# Step by step: reaching a chosen lattice parameter a in HfC (rock salt) by changing the share of Hf replaced by Nb

Our question is simple to state: what share of Hf replaced by Nb brings the lattice parameter a of HfC (rock salt) to 3.22 Å, to within 0.01 Å? Calculations with PBEsol in Quantum ESPRESSO 7.5 will tell us. Runs are available at 0, 33.3, 66.7 and 100 % and at no other settings.

The first run, at 0 %, gives 3.26 Å. The value from the first run, made at the end of the range, is too high. The remaining settings all lie on one side, so 33.3 % comes next. It yields 3.22 Å. This lies within the tolerance, so we are done.